The aim is to find, among 15 crystals that contain copper, one with a refractive index of 2.18, to within 0.03. Candidates are calculated one after another with r2SCAN, using the unnamed plane-wave code. Here are the band gaps of all candidates, taken from earlier calculations.

\begin{tabular}{lr}
\hline
candidate & band gap (eV) \\
\hline
LiTaCu2S4 (P-42m) & 2.066 \\
TaCu3Se4 (P-43m) & 1.783 \\
Ba2CuAgO3 (Cm) & 1.892 \\
CuCSN (P6\_3mc) & 2.172 \\
CuBS2 (I-42d) & 1.952 \\
AlCuSe2 (I-42d) & 1.500 \\
BeCu2SiSeS3 (Cm) & 1.588 \\
Cu2B2SeS3 (C2) & 1.805 \\
Al2Cu2S3O (Pm) & 1.068 \\
ScCuS2 (I-42d) & 1.287 \\
LaCuO2 (P6\_3/mmc) & 2.749 \\
Y2InCu3O6 (C2/m) & 2.179 \\
MgZnAlCuTe4 (I-4) & 1.855 \\
Zn2AlCuTe4 (I-42m) & 1.639 \\
CuSeCN (P6\_3mc) & 2.165 \\
\hline
\end{tabular}

The choice is guided by a trend seen earlier for crystals that contain copper. Those with a larger band gap mostly show a lower refractive index.

1. First calculated: Al2Cu2S3O, giving 2.60.
2. Above the target. Next is Zn2AlCuTe4, with a band gap of 1.639 eV, which is larger. The calculation gives 2.87.
3. For Zn2AlCuTe4 the value went the wrong way. This shows that band gap is only a rough guide, and the search continues. Since the value lies above the target, we take Y2InCu3O6, whose band gap is larger at 2.179 eV. Its result is 2.18.

Since this lies within the tolerance, the search ends with this crystal.